Finding the number of layers at which Ga2TeSe (R3m) reaches a target band gap

The goal is to find the number of layers that brings the band gap of Ga2TeSe (R3m) to 0.23 eV, with a tolerance of 0.05 eV. Each run is a vdW-DF2 calculation in SIESTA. Before these calculations, all structures were relaxed with PBE+D3(BJ). The available runs cover 1, 2, 3 and 4 layers, and no other settings.

The first run, at 2 layers, gives 0.88 eV. Too high so far. Since one run says nothing about the direction, we add a run at 3 layers. It gives 0.51 eV. The result moved the right way without reaching the target. A run further on, at 4 layers, gives 0.26 eV. That meets the target of 0.23 eV within the tolerance, and the search ends.